# Locating the pressure at which Co3IrSi3Ge (R3) reached the desired maximum zone-centre phonon frequency without LO shift

In this section, the pressure was sought at which the maximum zone-centre phonon frequency without LO shift of Co3IrSi3Ge (R3) reached 437.9 cm⁻¹ to within 1.0 cm⁻¹. The runs were made with PBEsol in VASP. No settings other than 0, 2.5, 5, 7.5 and 10 GPa could be used for the runs.

The first run, at 0 GPa, gave 409.3 cm⁻¹. A value that was too low came from the first run, which had used the outermost setting. This left settings on a single side, and the run with 2.5 GPa that came next gave 416.7 cm⁻¹. A straight line through the two most recent runs met the target at roughly 9.7 GPa. Since 10 GPa was the nearest available setting, it was taken next. It gave 437.8 cm⁻¹. With this value inside the tolerance, the search was complete after three runs.